**Setting the share of Se replaced by S to hit a target mean nearest-neighbour distance for AlAgSe2 (I-42d)**

I looked for the share of Se replaced by S at which AlAgSe2 (I-42d) has a mean nearest-neighbour distance of 2.392 Å, within 0.005 Å. The runs used HSE06 in the unnamed plane-wave code. The calculations can only be done at 0, 25, 50, 75 and 100 %, so those are the values to pick from.

At 75 %, the result was 2.354 Å. That is too low. One run doesn't tell which way to go, so I ran a second one at 100 %. It gave 2.340 Å. A straight line through the last two runs reaches the target at about 7 %. The nearest available setting is 0 %. It gave 2.468 Å.

A linear estimate from the last two runs puts the target near 59 %. I used 50 %, the closest setting available. The result was 2.380 Å. The target lies between the results at 0 % and 50 %. So I tried 25 %, which lies between them. It gave 2.393 Å. This lies within the tolerance of the target. The search took five runs. Interpolating between runs, exactly 2.392 Å would be reached at about 26.9 %.